### A screen of crystals that contain indium for a chosen formation energy

The question was which of 13 crystals that contain indium had a formation energy of -0.461 eV/atom, within 0.080 eV/atom. We calculated the formation energy one candidate at a time, with HSE06 in VASP.

Earlier work had computed the mean nearest-neighbour distance for all candidates. The values follow.

| candidate | structure | mean nearest-neighbour distance (Å) |
|---|---|---|
| GaInN2 | R-3m | 2.187 |
| In2CdO4 | spinel | 2.189 |
| ScAlGa4In2As8 | Pm | 2.489 |
| InAsF6 | R-3 | 1.905 |
| TaNbIn2O8 | P2 | 1.954 |
| InSb | zinc blende | 2.833 |
| In2BiSb | P-4m2 | 2.866 |
| InCd2AgSe4 | I-42m | 2.625 |
| In2S3 | R-3c | 2.559 |
| In2SbAs | P3m1 | 2.697 |
| Na2InH4IO4 | P4/nmm | 1.450 |
| AlGaIn3P5 | C222_1 | 2.463 |
| Al3Ga2InP6 | P3m1 | 2.382 |

For crystals that contain indium, earlier data linked mean nearest-neighbour distance and formation energy. A larger mean nearest-neighbour distance mostly came with a higher formation energy. That guided which candidate we tried.

First came Al3Ga2InP6. Its formation energy was -0.563 eV/atom.

The value fell short, so we moved to a larger mean nearest-neighbour distance. AlGaIn3P5, at 2.463 Å, gave -0.422 eV/atom.

That result lay within the tolerance. This was the crystal looked for, found after two runs.